In search of the right biaxial strain in the (0001) plane: the volume per atom of SnPbP2 (R3m)

The aim here is to find the biaxial strain in the (0001) plane at which SnPbP2 (R3m) attains a volume per atom of 32.31 Å³, to within 0.09 Å³. The answer comes from calculations with PET-MAD-S 1.6+D3(BJ), run in UPET 0.3.1. Calculations are available only at the following settings: 0, +1.5, +3 and +4.5 %.

At 0 %, the starting point, the calculation returns 31.08 Å³. It is well established that stretching a crystal usually gives it more volume. As the current result was too low, the setting +1.5 % was the sensible next choice, and it returned 31.73 Å³.

A straight line through the last two runs reaches the target at about +2.8 %. The nearest available setting is +3 %, which gives 32.36 Å³. The result falls within the tolerance, which concludes the search.